The aim is to find the strain along [111] under uniaxial stress at which the transverse strain of Sn (diamond) reaches 0.293 %, within 0.050 %. Calculations with PBEsol in GPAW are used to answer this. Because the runs were restricted to -2, -1, +1 and +2 %, intermediate settings are not considered here.

For the first run, at -2 %, the value obtained is 0.531 %. It is known that a crystal that is stretched in one direction usually shrinks across it. With the current value too high, the search therefore continues at -1 %, where the result is 0.270 %. This lies within the tolerance, and the search ends. From interpolation between the runs, a value of exactly 0.293 % is expected at about -1.09 %.